This search determined the biaxial strain in the (0001) plane at which the band gap of Sr2TaBiO6 (R-3) equalled 2.556 eV within 0.010 eV, using r2SCAN in VASP. The crystal structures had been relaxed beforehand with PBEsol. Calculations could be carried out only at 0, +1, +2 and +3 %.

A first calculation at 0 % yielded 2.763 eV. At the outermost setting, the first run had returned a value above the target. The search continued on the one remaining side with +2 %, which gave 2.626 eV. The straight line through the two most recent results crossed the target near +3.0 %. At +3 %, the nearest available setting, the result was 2.562 eV. The target of 2.556 eV was thereby met within the tolerance, and the search ended after three runs.